# Locating the wanted ionisation energy among films with (001) faces

Which of 12 films with (001) faces has an ionisation energy of 5.4 eV, within 0.1 eV? Candidates are calculated one at a time with HSE06@PBE in GPAW. Geometries were relaxed with PBEsol in a preceding step. From earlier calculations, the candidates have the following values of band gap:

\begin{tabular}{lrrr}
\hline
candidate & crystal structure & film & band gap (eV) \\
\hline
In2O3(001) & C2/c & 5.3 Å & 3.0 \\
LiI(001) & rock salt & 8.9 Å & 5.2 \\
KI(001) & rock salt & 10.5 Å & 4.9 \\
KSbF6(001) & Fm-3m & 13.6 Å & 7.7 \\
Ir2SbAsS2(001) & P2\_1 & 5.9 Å & 1.0 \\
Zn2Te3O8(001) & C2/c & 11.5 Å & 4.8 \\
CsI(001) & rock salt & 3.8 Å & 4.7 \\
NaF(001) & rock salt & 13.9 Å & 7.8 \\
PbTe(001) & rock salt & 9.7 Å & 1.1 \\
Na2CdSnS4(001) & I-42m & 13.1 Å & 1.6 \\
Si(001) & diamond & 10.9 Å, H-capped & 1.8 \\
TaAgS3(001) & Pnma & 12.3 Å & 1.4 \\
\hline
\end{tabular}

For films with (001) faces, the ionisation energy is mostly higher where the band gap is larger, according to earlier results. The next candidate is chosen on this basis. The search starts with Na2CdSnS4(001), whose ionisation energy comes out as 6.9 eV. This is too high, so the next candidate has a smaller band gap: Ir2SbAsS2(001), with 1.0 eV. It gives 5.4 eV. This crystal is the one sought, and the search ends.